The question here is which pressure brings the band gap of ScTa2GaO8 (Imm2) to 2.454 eV within 0.006 eV, and we address it with PBE in Quantum ESPRESSO 7.5. Because the runs could be performed only at 0, 2.5, 5, 7.5 and 10 GPa, the search for the wanted value is restricted to these settings.

We begin at 5 GPa, which yields 2.487 eV. Since the value is too high and one point gives no direction, we try 10 GPa next, which yields 2.541 eV. Following a linear estimate of about 1.9 GPa from the last two runs, we take the closest available setting, 2.5 GPa, which gives 2.457 eV. The value is therefore acceptable, and the search concludes after three runs in total.

The table below lists every run described above, in the order in which it was made.

| pressure (GPa) | band gap (eV) |
|---|---|
| 5 | 2.487 |
| 10 | 2.541 |
| 2.5 | 2.457 |